The aim was to find the biaxial strain in the (0001) plane at which the strain normal to the plane of GaBAsN (P-6m2) reached -0.030 %, within 0.010 %. This was determined by calculations with PBE+D3(BJ) in VASP 6.6.1. Only the settings -1, -0.5, +0.5 and +1 % were accessible to the calculations.

At +1 %, the initial calculation yielded -0.095 %. The current value was too low, and because a crystal that is stretched in a plane usually gets thinner across it, the search turned to the side this implied. At +0.5 % the result was -0.036 %. This value satisfied the tolerance set for the target, and the search finished after two runs in total.